Question: at which pressure does the change in volume per atom of Ge5TeSe4 (C2/m) reach −0.8 %, within 0.1 %? Calculations with PBEsol in GPAW 26.7.0 answer it. Settings are limited to 0.5, 1, 1.5 and 2 GPa.

First run at 1 GPa: −1.5 %. The result is too low. To find the direction, a second run is made at 1.5 GPa, which gives −2.2 %. From the last two runs, a straight line points to about 0.50 GPa. Running at the nearest setting, 0.5 GPa, gives −0.8 %. With this result inside the tolerance, the search is complete.

All runs described above, in the order they were made:

```json
[
  {"pressure (GPa)": 1, "change in volume (%)": -1.5},
  {"pressure (GPa)": 1.5, "change in volume (%)": -2.2},
  {"pressure (GPa)": 0.5, "change in volume (%)": -0.8}
]
```